# Adjusting the pressure to set the lattice parameter c of TaSbO5 (I4mm)

Using LDA in VASP, we look for the pressure at which the lattice parameter c of TaSbO5 (I4mm) equals 7.7159 Å to within 0.0700 Å. The choice is limited to 0, 5, 10 and 20 GPa. Runs at other settings are not possible.

A first run at 5 GPa yields 8.9183 Å.

The result so far is too high, and pressure usually shortens the lattice parameters. On that basis the search continues with 10 GPa, which returns 8.5931 Å.

From the last two runs, a linear estimate gives about 23.5 GPa. At 20 GPa, the nearest available setting, the result is 7.7180 Å.

This meets the target of 7.7159 Å within the tolerance, so no further runs are needed.